The task is to determine the biaxial strain in the (001) plane that brings the density of MnNi6Pt5 (P4/mmm) to 14.657 g/cm³ ± 0.020 g/cm³, by calculations with PET-OMat-S in UPET 0.3.1. Calculations are available only at -2, -1, 0, +1 and +2 %.

Starting at 0 %, the calculation returns 14.578 g/cm³. The current result is too low, and stretching a crystal usually lowers its density. This points to −2 % as the next setting. The run there gives 14.771 g/cm³. By a linear estimate from the two most recent runs, the target lies at about −0.8 %. At −1 %, the nearest available setting, the result is 14.670 g/cm³. The search ends here, after three runs. The result is within the tolerance.

The following table summarises each run in turn, from first to last.

```
strain (%)  density (g/cm³)
0                    14.578
−2                   14.771
−1                   14.670
```